### Finding the pressure that gives ZnPbTe2 (P-6m2) a target volume per atom

For ZnPbTe2 (P-6m2), the pressure is varied until the volume per atom comes to 38.35 Å³ within 0.20 Å³. Runs use UPET with PET-MAD-S 1.6+D3(BJ). Runs are possible only at 0, 0.5, 1 and 1.5 GPa.

The first run, at 0.5 GPa, gives 37.01 Å³. With the value too low, the search moves toward 0 GPa because pressure lowers the volume per atom. That run gives 38.32 Å³. The tolerance is met, which completes the search after two runs.